## The share of Te replaced by S at which MgTe (wurtzite) reaches a target lattice parameter b

We search for the share of Te replaced by S that sets the lattice parameter b of MgTe (wurtzite) to 6.99 Å within 0.05 Å. Each run uses PBEsol in VASP 6.6.1. Calculations are available only at 0, 25, 50, 75 and 100 %.

Our first run uses 50 % and returns 7.37 Å. The first value is too high. To learn which way to move, we run at 0 %. This gives 7.90 Å. We draw a straight line through the last two results. It reaches the target at about 86 %. At 75 %, the nearest option, we obtain 7.16 Å. A linear estimate places the target near 92 %. The closest available setting is 100 %. The run gives 6.97 Å. It matches 6.99 Å within the tolerance. The search ends after four runs.